**Picking a crystal by work function from films that contain gallium**

Among 10 films that contain gallium, I want the one whose work function comes to 4.95 eV within 0.05 eV. The work function is calculated with PBEsol in VASP, candidate by candidate. From earlier calculations I already have the mean nearest-neighbour distance of each candidate:

```
candidate         crystal structure                    film  mean nearest-neighbour distance (Å)
Ga4C3(11-20)                   R-3m                   5.1 Å                                 1.96
AlGaCo2(110)                 P4/mmm                   8.0 Å                                 2.41
Zr3Ga2(100)                  P4/mbm                  10.9 Å                                 2.70
Al2GaPt3(001)                     –  7 Å, Ga at the surface                                 2.53
Ta3Ga2(100)                  P4/mbm                   6.8 Å                                 2.59
BaGaAg2(11-20)                 R-3m                   9.1 Å                                 2.83
Li3Al2Ga2In(110)                  –  9 Å, In at the surface                                 2.68
TiGaSb(100)                    Fdd2                   6.6 Å                                 2.67
GaNi3(111)               Cu3Au type                   8.1 Å                                 2.45
GaSb(110)               zinc blende                   6.5 Å                                 2.65
```

Earlier results for films that contain gallium show that those with a larger mean nearest-neighbour distance mostly have a smaller work function. I use this to choose the next candidate.

For Ta3Ga2(100), the first candidate, the work function is 4.40 eV.

Too low, so next a crystal with a smaller mean nearest-neighbour distance: AlGaCo2(110), at 2.41 Å. It gives 4.95 eV.

This crystal meets the target of 4.95 eV, and the search is over.